Target: a minimum direct gap of 3.851 eV for LaScO3 (P3m1), within 0.006 eV. Setting varied: pressure. Method: PBEsol in VASP. The data set covers 0, 1.5, 3 and 4.5 GPa and no other settings.

At 4.5 GPa, the first run gives 3.887 eV.

The first run used a setting at one end of the range. Its result was too high. Only settings on one side are left. The next run uses 1.5 GPa and gives 3.810 eV.

By a straight line through the last two points, the target lies at about 3.1 GPa. Nearest setting: 3 GPa. Result: 3.850 eV.

This is within the tolerance. The search ends here.

All runs from this search are listed below in the order they were made.

```
pressure (GPa),minimum direct gap (eV)
4.5,3.887
1.5,3.810
3,3.850
```